Which of 13 crystals that contain indium has a Young's modulus of 121.60 GPa, within 6.00 GPa? The Young's modulus was calculated with PET-OMat-S in UPET 0.3.1, one candidate at a time.

Below, each candidate is listed with its volume per atom as found in earlier calculations.

\begin{tabular}{lrr}
\hline
candidate & structure & volume per atom (Å³) \\
\hline
GaIn5Pt3 & I-4m2 & 21.908 \\
Ga3In4Sb6As & R3m & 32.742 \\
In5B2As3P4 & R3m & 23.427 \\
In3As2P & Imm2 & 28.545 \\
Al4InN5 & Immm & 9.402 \\
Mn3InC & Pm-3m & 12.028 \\
AlIn3Ag4Se8 & C2 & 28.024 \\
AlInAs2 & R3m & 26.444 \\
ScIn2Cu3O6 & C2/m & 13.879 \\
In3Ni6Cu2Ag & P-6m2 & 15.996 \\
InMoO4 & Cmmm & 12.475 \\
InNi2BiSb2 & R3m & 22.147 \\
Al3In3Sb2AsP3 & P31m & 26.906 \\
\hline
\end{tabular}

Earlier data on crystals that contain indium point the way here. Those with a larger volume per atom mostly show a lower Young's modulus. The first candidate is GaIn5Pt3, whose Young's modulus comes out at 62.97 GPa. Since the value is too low, the next candidate should have a smaller volume per atom. That is In3Ni6Cu2Ag, at 15.996 Å³, and it yields 108.49 GPa. A straight line through the last two results puts the target at a volume per atom of about 14.293 Å³. Of the crystals left, ScIn2Cu3O6 comes nearest (13.879 Å³), and it gives 119.14 GPa. That settles it: ScIn2Cu3O6 gives 119.14 GPa, close enough to 121.60 GPa, after three runs.